## Finding the share of Rh replaced by Co that gives Rh (fcc) the wanted density

The goal is a density of 11.1 g/cm³, within 0.2 g/cm³, for Rh (fcc). The setting to adjust is the share of Rh replaced by Co, and each run uses PBEsol in VASP. Runs can only be set up at the following settings: 0, 25, 50, 75 and 100 %.

A first calculation at 25 % yields 11.8 g/cm³. At this point the result is too high, but one run cannot show the direction. A second run at 75 % yields 10.2 g/cm³. Taking a straight line through the last two points, the target falls at about 47 %. Running at the nearest setting, 50 %, gives 11.2 g/cm³. With this, the result is within the tolerance and we stop after three runs.